We searched for the pressure that brought the lattice parameter a of ScNi2 (cubic Laves) to 6.772 Å, to within 0.007 Å, using PET-MAD-S 1.6 calculations in UPET. Only a fixed set of settings was available for the simulations: 0, 2.5, 5 and 10 GPa.

A first calculation at 2.5 GPa yielded 6.812 Å. With the current value too high, the search drew on a basic fact: pressure usually shortens the lattice parameters. Following it, the next run was made at 5 GPa and gave 6.775 Å. That settled it. The result lay within the tolerance, and two runs had been enough.